Which strain along [010] under uniaxial stress yields a volume per atom of 11.47 Å³ (within 0.02 Å³) for ZrO2 (Pca2_1)? We answer with PBE calculations in Quantum ESPRESSO. Runs are possible at -3, -1.5, 0, +1.5 and +3 %, and at no other setting.

A first run at 0 % returns 11.62 Å³. We know that stretching a crystal usually gives it more volume. With the current value too high, this points to −1.5 %, which yields 11.54 Å³. The last two runs, joined by a straight line, reach the target near −2.8 %. The run at −3 %, the nearest setting, returns 11.47 Å³. That is close enough to the target 11.47 Å³, and the search ends. It takes three runs in total.